This entry determines, by calculations with PBE in VASP, the biaxial strain in the (001) plane that brings the maximum zone-centre phonon frequency without LO shift of Li5CuSO2 (P4/mmm) to 658.56 cm⁻¹ within 0.50 cm⁻¹. Runs can be performed only at -1.2, 0, +1.2 and +2.4 %.

At 0 %, the starting point, the result is 651.38 cm⁻¹. With the value too low and only one run available, the direction is unknown, and a second run at -1.2 % returns 648.91 cm⁻¹. The change moved away from the target, and +1.2 %, in the opposite direction, is tried next, giving 654.89 cm⁻¹. Linear estimation from the last two runs suggests +2.7 %. Taking the nearest available setting, +2.4 %, one obtains 658.68 cm⁻¹. The result meets the target within the tolerance, and the search stops here, after four runs.